Which of 10 crystals that contain ruthenium has a density of 10.4 g/cm³, within 0.2 g/cm³, is determined with r2SCAN in the unnamed code, the density being calculated for one candidate at a time.

Known values of the mean atomic mass are given for all candidates in the following table.

| candidate | structure | mean atomic mass (u) |
|---|---|---|
| TiTaRu2 | P-6m2 | 107.74 |
| HfRu2Ge | P4/mmm | 113.31 |
| Sr3Zr2RuO9 | P-3m1 | 46.02 |
| NiCuRu2 | P3m1 | 81.09 |
| Ti3Ru2 | I4/mmm | 69.15 |
| K2TaRuO6 | Fm-3m | 45.62 |
| Ru4C | Pm-3m | 83.26 |
| Ru2AsTe | Pmm2 | 101.17 |
| Sr2RuPbO6 | P4/mmm | 57.95 |
| NiRuSi2 | Pmn2_1 | 53.98 |

Earlier results for crystals that contain ruthenium show that a higher mean atomic mass mostly goes with a higher density. This is used to guide the choice.

1. As the first candidate, Ru4C is calculated, and its density comes out as 11.0 g/cm³.
2. The result exceeds the target, and a candidate with a lower mean atomic mass is therefore chosen, namely NiCuRu2 (81.09 u). It yields 10.8 g/cm³.
3. The value lies above the target. The next candidate, Ti3Ru2, has a lower mean atomic mass (69.15 u) and yields 7.8 g/cm³.

No crystal was found. To reach 10.4 g/cm³, a mean atomic mass between 69.15 u and 81.09 u would be required according to the results and the search rule, and no untried candidate has one. The value for NiCuRu2, 10.8 g/cm³, came closest.